For Ti3IrSi4 (Pm), the share of Si replaced by Ge was sought at which the lattice parameter c equals 6.1680 Å to within 0.0050 Å, using VASP 6.6.1 with PBEsol. Only the settings 0, 6.25, 12.5 and 25 % can be used for the runs.

The first run, at 6.25 %, gave 6.1399 Å. Being below the target, this value calls for a second run to show which way to go. At 0 %, 6.1383 Å was obtained. The change went the wrong way, so 12.5 % was calculated next, on the other side, giving 6.1519 Å. A straight line through the last two runs reaches the target at about 27.3 %. The nearest available setting, 25 %, gave 6.1768 Å. No setting meets the target. The target of 6.1680 Å lies between the results for the neighbouring settings 12.5 % and 25 %, but neither is within the tolerance. The closest result, 6.1768 Å, was obtained with 25 %. Linear interpolation between the two results reaches the target at about 20.6 %.